The question was at which strain along [010] under uniaxial stress the uniaxial stress of NiPtSiGe (Pmn2_1) reaches 3.419 GPa, within 0.400 GPa. It was answered by calculations with PBEsol in VASP. Runs can only be carried out at the following settings: -3, -1.5, +1.5 and +3 %.

The first run, at +1.5 %, gave 1.535 GPa. Because the result so far was too low and more stretching needs more tensile stress, +3 % was chosen next. It gave 3.274 GPa. The tolerance is met by this value, so the search was concluded.